Using PBE in VASP 6.6.1, we calculated the volume per atom for one candidate at a time in order to find which of 10 crystals that contain magnesium reaches 17.8 Å³ within 0.8 Å³.

The candidates and their known mean atomic masses are listed in the table below.

| candidate | mean atomic mass (u) |
|---|---|
| MgH2 (P4_122) | 8.77 |
| MgCd2Se3 (P-4m2) | 81.01 |
| MgS (P-3m1) | 28.18 |
| MgHf2O (P6/mmm) | 99.32 |
| Mg3Cd2Te3 (Pm-3m) | 85.07 |
| MgSiH6O6 (P2_1) | 11.03 |
| Mg4CdS3 (P-3m1) | 38.23 |
| MgCd3Se3 (P4/mmm) | 85.49 |
| MgZn2TeSe2 (P-3m1) | 73.43 |
| MgWH5 (P4/mmm) | 30.46 |

For crystals that contain magnesium, previous calculations indicate that those with a higher mean atomic mass mostly also have a larger volume per atom, and the next candidate was chosen on this basis.

The initial candidate was MgZn2TeSe2, whose volume per atom came out at 21.9 Å³. To lower the value, a candidate with a lower mean atomic mass was selected. Mg4CdS3, with 38.23 u, gave 19.8 Å³. With the result above the target, the search moved to MgS, whose mean atomic mass is lower at 28.18 u, and obtained 18.3 Å³. As the value lies within the tolerance, this is the crystal sought, found after three runs.